At which share of Sb replaced by P does the mean nearest-neighbour distance of Al3Ga2Sb3As2 (Cm) reach 2.49 Å, within 0.01 Å? We answer this with a series of PBE calculations in VASP. Runs were possible at 0, 33.3, 66.7 and 100 % and at no other settings, which limits the question to these points.

The first run, at 100 %, gives 2.40 Å. With the first run at a limit of the range and its value too low, the search could move in one direction only. It turned next to 66.7 %, and the result was 2.44 Å. From the last two runs, a linear estimate puts the target at roughly 25 %. At 33.3 %, the closest setting available, the result is 2.49 Å. The result falls within the tolerance, which ends the search after three runs.